**Finding a crystal with a set transverse speed of sound among crystals that contain cadmium**

This search covers 15 crystals that contain cadmium. It looks for a transverse speed of sound of 2.87 km/s, within 0.06 km/s. Each run is a SevenNet-l3i5+D3(BJ) calculation in SevenNet 0.13.0 for a single candidate.

Earlier calculations give the mean nearest-neighbour distance for every candidate. The table lists them.

```
candidate             mean nearest-neighbour distance (Å)
Mg3ZnCd2Se3S3 (P31m)                                 2.45
Al6Cd4SO12 (I-43m)                                   1.88
LiCd5O3F5 (R3m)                                      2.15
KCdCClO3 (P-6m2)                                     1.90
Mg3Cd3Se5S (P3m1)                                    2.57
MgCd3Te2Se2 (P3m1)                                   2.70
InCdAgSe3 (Cc)                                       2.60
CdHgTeSe (R3m)                                       2.70
HfCd4SiO8 (P2/m)                                     2.05
ZnCd3Te2Se2 (P3m1)                                   2.66
Cd4SiGeO8 (P2/m)                                     1.99
ZnCdSe2 (P-4m2)                                      2.51
KCdHCO3 (P-6m2)                                      1.66
MgCd2HgS4 (Cm)                                       2.49
CdAg2GeSe4 (I-42m)                                   2.49
```

Among crystals that contain cadmium, a larger mean nearest-neighbour distance mostly goes with a lower transverse speed of sound. Earlier results show this. The search uses it as a guide.

First, CdHgTeSe is tried. Its transverse speed of sound is 1.22 km/s. The last result is too low. A crystal with a smaller mean nearest-neighbour distance is next. This is Al6Cd4SO12, with a mean nearest-neighbour distance of 1.88 Å. It gives 2.84 km/s. The calculation for Al6Cd4SO12 gives 2.84 km/s. The target is met after two runs.